### Matching a wanted density of states near the Fermi level among crystals of space group Pmmm

The task: find among 14 crystals of space group Pmmm one whose density of states near the Fermi level is 0.451 states/eV per atom, within 0.030 states/eV per atom. I worked through the candidates one at a time with PBEsol in GPAW.

The table below lists the volume per atom for every candidate, taken from earlier calculations.

| candidate | volume per atom (Å³) |
|---|---|
| Na6SeC | 28.0 |
| FePd3 | 14.0 |
| Ti2V2PdSi3 | 13.5 |
| FeNiPdRh | 12.7 |
| ZrHfSiGe | 17.9 |
| NiCuRu2 | 12.2 |
| Co2NiPt | 11.8 |
| Ga3In5 | 22.5 |
| CoNiCuPt | 12.0 |
| LiYAgP2 | 16.7 |
| TiNbSiGe | 15.5 |
| Ta2AlCu | 15.5 |
| HfNbSi2 | 16.2 |
| Nb4P3C | 14.7 |

In earlier results for crystals of space group Pmmm, a larger volume per atom is mostly paired with a lower density of states near the Fermi level. I used that pattern to decide which candidate to try.

The search opens with Na6SeC, whose density of states near the Fermi level turns out to be 0.297 states/eV per atom.

The value is too low, so the next candidate has a smaller volume per atom: ZrHfSiGe, at 17.9 Å³, giving 0.430 states/eV per atom.

This crystal fits the target of 0.451 states/eV per atom, and I stopped there after two runs.